The aim is to find the strain along [010] under uniaxial stress at which the density of SiGe2C (Pmm2) reaches 4.73 g/cm³, within 0.01 g/cm³. Calculations with PBE in the unnamed plane-wave code are used to answer this. The choice is limited to -2, -1, 0, +1 and +2 %, because runs were possible only at these settings.

At 0 %, the first calculation gives 4.71 g/cm³. Up to this point the value was too low. It is known that stretching a crystal usually lowers its density, so the search moved to −2 % and obtained 4.76 g/cm³.

A linear estimate based on the last two runs points to about −0.8 %. We therefore run at −1 %, the closest available setting, and obtain 4.73 g/cm³. This is within the tolerance, so the search ended after three runs.